The question here is which pressure gives ScInN2 (R-3m) a volume per atom of 11.539 Å³, within 0.020 Å³. It is answered by a series of PBEsol calculations in SIESTA 5.4.2. Calculations are available only at the settings 0, 2, 4, 6 and 8 GPa.

The search begins at 0 GPa, where the result is 11.997 Å³. It is established that pressure lowers the volume per atom. Since the value so far is too high, the search moved to 2 GPa, where the calculation gave 11.874 Å³. A straight line through the last two runs reaches the target at about 7.4 GPa. The nearest available setting is 8 GPa, which gives 11.546 Å³. Since this value is within the tolerance of the target value, no further runs are needed.